Which of 13 crystals that contain arsenic comes to a formation energy of -0.3298 eV/atom, within 0.0100 eV/atom, is found by calculating the candidates one after another with PBE in Quantum ESPRESSO 7.5.

To guide the choice, the table below gives the mean atomic mass of each candidate, which is known in advance.

```
candidate     structure  mean atomic mass (u)
MgSnAs2             R3m                    73
GaIn2AsP2          P3m1                    73
YCuAs2           P4/nmm                    76
GaIn4Sb2As3         R3m                   100
AlGaIn4As3P3         Cm                    73
AgHgAsS3             Cc                    80
Al2In2Sb3As        Pmm2                    90
Ga5Sb2As2P           Cm                    77
BaMgAs           I4/mmm                    79
AlGa4Sb3As2         R3m                    82
Al5Sb2As3           R3m                    60
AlIn4Sb4As         Imm2                   105
RbHg4As3         P4/mmm                   139
```

The choice of candidates is guided by what earlier results show for crystals that contain arsenic: a higher mean atomic mass usually comes with a higher formation energy.

1. First in line is MgSnAs2, with a result of -0.2618 eV/atom.
2. To bring the value down toward the target, we take Al5Sb2As3, with a lower mean atomic mass of 60 u. Its result is -0.3271 eV/atom.

With this, the target of -0.3298 eV/atom is met within the tolerance, and the search among the crystals is over.